The question addressed is at which share of H replaced by I the transverse speed of sound of LiH (rock salt) comes to 7.3 km/s, within 0.3 km/s. It is answered with PBEsol calculations in VASP. No settings other than 0, 25, 50, 75 and 100 % can be used for runs.

At 25 %, a value of 3.0 km/s is obtained in the first run. This is too low, and one run does not show which way to go, so a second run is made at 0 %. It gives 7.3 km/s. The tolerance is met, and the search is concluded after two runs.